## Band gap across crystals of three elements: progress toward a match

We have been working through 11 crystals of three elements to find one with a band gap of 1.74 eV, within 0.20 eV, by calculating the band gap of each candidate in turn with HSE06 in PySCF. Before these calculations, the crystal structures had been relaxed with PBEsol. The table below gives the mean atomic mass of each candidate, which was known before the search began.

```
candidate     structure  mean atomic mass (u)
TiNF       half-Heusler                 26.96
HfSiC2             P3m1                 57.65
GaAlAs2          Pmc2_1                 61.64
Cd3PbTe4           Amm2                131.85
SrHfO3             P4mm                 62.82
Pb2SeS           P4/mmm                131.36
K4HI3             Pm-3m                 67.26
Sr3SnO            Pm-3m                 79.51
Zn2CdO3            P3m1                 48.53
Hg2TeSe            P3m1                151.94
ZrPdSn     half-Heusler                105.45
```

Since earlier work on crystals of three elements found that a higher mean atomic mass usually accompanies a smaller band gap, the candidates were chosen with this in mind.

The search opened with TiNF, which gave 2.97 eV. The result was too high. We therefore chose a candidate with a higher mean atomic mass, HfSiC2 with 57.65 u, and obtained 1.87 eV. That matches the target of 1.74 eV, and the search was complete.